We want a crystal among 9 single layers that contain iodine whose energy above the bulk is 0.295 J/m² to within 0.020 J/m². Each candidate is calculated separately with PBE+D3(BJ) in VASP 6.6.1. Each candidate's mean nearest-neighbour distance is already available from earlier calculations, as shown here.

```
candidate,mean nearest-neighbour distance (Å)
SnPbI6,2.95
MoAsI,2.65
W4As3Te2I3,2.64
BiI3,3.10
GaCuI4,2.80
AlPd4RuI2,2.71
SbI3,3.03
MgSnI2O2,2.37
YBiI6,3.04
```

Earlier results for single layers that contain iodine show that those with a larger mean nearest-neighbour distance mostly have a lower energy above the bulk. This guides the choice.

The search starts with AlPd4RuI2, which yields 0.491 J/m². Since the value exceeds the target, we pick SnPbI6, with a larger mean nearest-neighbour distance of 2.95 Å. Its result is 0.223 J/m². To raise the value, the next choice has a smaller mean nearest-neighbour distance: GaCuI4, with 2.80 Å, giving 0.265 J/m². The search is complete without a hit. Its guiding rule, applied to the results, places the mean nearest-neighbour distance of the wanted crystal between 2.71 Å and 2.80 Å. All untried candidates fall outside this window. The closest value, 0.265 J/m², was found for GaCuI4.